The mean nearest-neighbour distance of Ga2SeS (P6_3mc) as the biaxial strain in the (0001) plane is varied

At which biaxial strain in the (0001) plane does the mean nearest-neighbour distance of Ga2SeS (P6_3mc) come to 2.415 Å, within 0.001 Å? We answered this with PBE+D3(BJ) calculations in VASP 6.6.1. Only -0.75, 0, +0.75 and +1.5 % are available as settings for the runs.

Starting at 0 %, we obtain 2.408 Å. It is known that stretching a crystal usually moves its atoms apart. The result so far was too low, so the next setting was +1.5 %. This gave 2.421 Å.

A straight line through the last two runs reaches the target at about +0.81 %. The nearest available setting is +0.75 %, which gives 2.415 Å. This lies within the tolerance, which ends the search after three runs.